The question here is at which share of Sr replaced by Pb the density of Sr (fcc) reaches 7.09 g/cm³, within 0.40 g/cm³. Calculations with r2SCAN in GPAW answer it. One thing to be aware of is that the setting cannot be varied freely. Runs are possible at 0, 37.5, 50, 75 and 100 % and at no other values.

At 75 %, the starting point, the result is 9.39 g/cm³.

Too high so far. To see which way the value moves, a second run was made at 37.5 %, with the result 6.03 g/cm³.

The last two points, joined by a straight line, hit the target at about 49 %. The nearest setting to that is 50 %, which comes out at 7.26 g/cm³.

This is close enough to the target of 7.09 g/cm³, and the search ends after three runs.